Out of 13 crystals of space group C2/m, which one has a formation energy of -2.661 eV/atom (within 0.080 eV/atom)? To find out, we calculated the formation energy for the candidates one after the other, using PBE in VASP. For every candidate the mean atomic mass is already known, and we list it here.

```
candidate   mean atomic mass (u)
LiPbIO                     89.26
Ni2Rh3                     85.22
Fe2Pt                     102.26
ScIn2Cu3O6                 46.77
In2Ag3Sn2                 112.95
In3Ge2                     97.94
V4Cu2O11                   29.81
Er3NiSi3                   92.10
Nb4AlN5                    46.86
Co4RuSi10                  41.18
Sr2Cr5C4                   43.93
ZrSi3O8                    25.29
CoPdSn2Sb4                111.23
```

Among crystals of space group C2/m, earlier results show that a higher formation energy is mostly found where the mean atomic mass is higher. This guided our choice.

We started with In3Ge2, which gives 0.153 eV/atom. Since this is too high, the next candidate should have a lower mean atomic mass. We chose ZrSi3O8 (25.29 u) and got -2.676 eV/atom. Since this is within the tolerance of the target, we can stop here.